### Which of the crystals that contain silicon has the wanted band gap

The question is which of 12 crystals that contain silicon reaches a band gap of 1.18 eV within 0.10 eV. Each candidate gets its own rSCAN calculation in GPAW 26.7.0. I used structures relaxed with PBE as input for these calculations.

Below are the candidates with their known mean atomic mass.

| candidate | structure | mean atomic mass (u) |
|---|---|---|
| ZrTa2Si6 | C222 | 69 |
| Zn2SiGeN4 | P2_1 | 36 |
| SiC | zinc blende | 20 |
| NbSiC2 | P6_3mc | 36 |
| HfTaSiGe | Pmmm | 115 |
| TaNiSi2 | Pmn2_1 | 74 |
| SnSiO4 | P2_1 | 35 |
| SiO2 | I4_1/amd | 20 |
| Si5GeC4 | I-4 | 26 |
| SiGeSn2O8 | I-4 | 39 |
| SiGe | zinc blende | 50 |
| TiCr2Si6 | C222 | 36 |

In earlier results for crystals that contain silicon, the mean atomic mass and the band gap mostly move in opposite directions, with a higher mean atomic mass usually meaning a smaller band gap. This guides my choice.

Starting with TiCr2Si6, I obtain a band gap of 0.00 eV.

The result is too low. Next is SiC, whose mean atomic mass is lower at 20 u, and it gives 1.75 eV.

Drawing a straight line through the two most recent results, the target corresponds to a mean atomic mass of roughly 25 u. Of the candidates left, Si5GeC4 (26 u) is nearest, and its result is 1.17 eV.

This crystal meets the target within the tolerance, and I stopped after three runs.